**A crystal with a set minimum optical phonon frequency among crystals of space group P-6m2**

Goal: among 10 crystals of space group P-6m2, one with a minimum optical phonon frequency of 154 cm⁻¹, within 5 cm⁻¹. Candidates run one by one with PBE in VASP 6.6.1. From earlier calculations, the candidates have the following bulk moduli.

| candidate | bulk modulus (GPa) |
|---|---|
| RbPb2PBr2 | 27.2 |
| Nb2MoCN2 | 311.2 |
| Y2MgS4 | 53.5 |
| CuRu3 | 248.4 |
| NaAuHg | 29.2 |
| TiWSi2 | 168.3 |
| ScGaIn2O6 | 158.2 |
| RhRu3 | 297.2 |
| InNi4Sb | 143.7 |
| Na6BiAs | 19.5 |

For crystals of space group P-6m2, earlier results link a higher bulk modulus mostly to a higher minimum optical phonon frequency, which guides the next choice.

RbPb2PBr2 first: 31 cm⁻¹. That is too low, so the next candidate has a higher bulk modulus: RhRu3, with 297.2 GPa. It gives 123 cm⁻¹. The value lies below the target, and a candidate with a higher bulk modulus is taken: Nb2MoCN2 (311.2 GPa), which gives 155 cm⁻¹. It is within tolerance, so this is the crystal sought.